Using MACE-MPA-0+D3(BJ) in MACE, we calculate the formation energy of 9 crystals of space group Pm one at a time until we find one at -0.372 eV/atom, within 0.050 eV/atom.

Below are the values of mean nearest-neighbour distance for all candidates, as obtained in earlier calculations.

| candidate | mean nearest-neighbour distance (Å) |
|---|---|
| MgZn2Sn3O6 | 2.03 |
| In4Se3S | 2.61 |
| MgCd3O4 | 2.10 |
| ZnAl6SiN8 | 1.85 |
| BiSb3Te6 | 3.04 |
| AlGa3O6 | 1.92 |
| Bi2Sb2TeSe2S3 | 2.83 |
| Cd8TeSe3S4 | 2.59 |
| Al2Ga2InP5 | 2.37 |

Among crystals of space group Pm, a larger mean nearest-neighbour distance has mostly gone together with a higher formation energy in earlier results. That trend helps decide which candidate to try next.

1. Our first calculation was for AlGa3O6. Its formation energy is -2.256 eV/atom.
2. This falls short of the target. A candidate with a larger mean nearest-neighbour distance is needed, and BiSb3Te6, with a mean nearest-neighbour distance of 3.04 Å, gives -0.170 eV/atom.
3. A straight line through the last two results puts the target at a mean nearest-neighbour distance of about 2.93 Å. Of the remaining candidates, Bi2Sb2TeSe2S3 (2.83 Å) comes nearest, and it gives -0.365 eV/atom.

This crystal is the one we were looking for, so the search stops here.